**Selecting one of the crystals that contain arsenic by its band gap**

The aim of this search is a band gap of 0.31 eV within 0.03 eV among 10 crystals that contain arsenic. The band gap of each candidate was calculated individually with LDA in VASP. Before these calculations, I relaxed all structures with r2SCAN.

The mean atomic mass of each candidate is already known and is listed in the following table.

```
candidate,structure,mean atomic mass (u)
Al5Sb2As3,Imm2,60.3
B3AsP2,P3m1,28.2
Al5Sb3As2,Imm2,65.0
In3SbAsP,Imm2,95.4
K4CdAsP,R3m,53.5
MoAs2,C2/m,81.9
In5Sb2As3,Imm2,104.2
Ga5Sb2As3,Imm2,81.7
Al2InSbAs2,Imm2,73.4
Ga4Sb3As,Cm,89.9
```

Earlier results for crystals that contain arsenic show that those with a higher mean atomic mass mostly have a smaller band gap. I used this to guide the choice of the next candidate. Starting with Al5Sb3As2, I obtain 0.84 eV. The value is above the target. Moving to a higher mean atomic mass, I calculated In3SbAsP, whose mean atomic mass is 95.4 u, and found 0.00 eV. Drawing a straight line through the two most recent results gives a mean atomic mass of roughly 84.2 u. I therefore calculated MoAs2 (81.9 u), the nearest candidate left, and obtained 0.00 eV. The value is below the target. Moving to a lower mean atomic mass, I calculated Al2InSbAs2, whose mean atomic mass is 73.4 u, and found 0.32 eV. This crystal is therefore the one I was looking for.